### Finding the biaxial strain in the (10-10) plane that gives Li3N (P6/mmm) a chosen strain normal to the plane

We look for the biaxial strain in the (10-10) plane at which Li3N (P6/mmm) has a strain normal to the plane of 0.974 %, within 0.090 %, using PBEsol in VASP. Only the settings -3, -1.5, +1.5 and +3 % are available for runs.

Starting at -1.5 %, we get 0.472 %. Because a crystal that is stretched in a plane usually gets thinner across it, a value that is too low calls for -3 % next. This run gives 1.023 %. That is within the tolerance, which ends the search after two runs. An interpolation between the runs puts the exact value of 0.974 % at about -2.87 %.